What biaxial strain in the (110) plane brings the in-plane stress of HfC (rock salt) to -2.583 GPa? We accept anything within 0.600 GPa and find it with PBEsol calculations in VASP. Keep in mind that runs are possible only at -1, -0.5, +0.5 and +1 %, and at no other setting.

A first run at +1 % gives 5.495 GPa. Here the physics tells us where to go: more stretching needs more tensile stress. Our value is too high, so we step to +0.5 % and get 2.795 GPa. A straight line through the two most recent points crosses the target at about -0.50 %. Running at the nearest setting, -0.5 %, gives -2.876 GPa. This is close enough to -2.583 GPa, and we can stop after three runs.